We search 11 crystals that contain yttrium for an extinction coefficient at 193 nm of 1.149, within 0.030, running PBEsol in VASP 6.6.1 on a single candidate at each step. From earlier calculations, the band gap of every candidate is already known:

```
candidate          structure  band gap (eV)
YAlO3       cubic perovskite            2.8
Y3AlN                  Pm-3m            0.0
LaYO3       cubic perovskite            2.0
YScC3N6                   Cm            2.0
LaLu2YO6              Pmn2_1            4.4
LuYO3                   Pnma            4.2
YCuS2                  P-4m2            1.2
LaLu4Y3O12                Pm            4.3
Y2Se3                  P-3m1            1.0
Lu2YAlN               P4/mmm            0.0
LaYAl2O6               P-3m1            3.4
```

The choice follows a trend in earlier results for crystals that contain yttrium: where the band gap is larger, the extinction coefficient at 193 nm is mostly lower.

For the first candidate, YAlO3, the calculation yields an extinction coefficient at 193 nm of 1.471. Since the value is too high, the next choice is LuYO3, with a larger band gap of 4.2 eV. The calculation returns 1.134. With this result, the crystal matches the target, and the search finishes.